The biaxial strain in the (001) plane at which the in-plane stress of ZrHfGe2O8 (I-4) reaches −3.1 GPa, within 0.6 GPa, is determined from calculations with SevenNet-0 in SevenNet. The settings accessible to the calculations are restricted to -1.5, -0.75, +0.75 and +1.5 %.

The first calculation, at −1.5 %, gives −6.4 GPa. The last value was found to be too low. This points to the side of +0.75 %, because more stretching needs more tensile stress, and a value of 3.0 GPa was obtained with that setting.

A linear estimate from the last two runs places the target at about −0.71 %. The calculation is therefore performed at −0.75 %, the closest available setting, and yields −3.1 GPa. The target value, −3.1 GPa, is thus reached within the tolerance, and the search was stopped.

The runs are summarized below in chronological order.

```
strain (%),in-plane stress (GPa)
-1.5,-6.4
0.75,3.0
-0.75,-3.1
```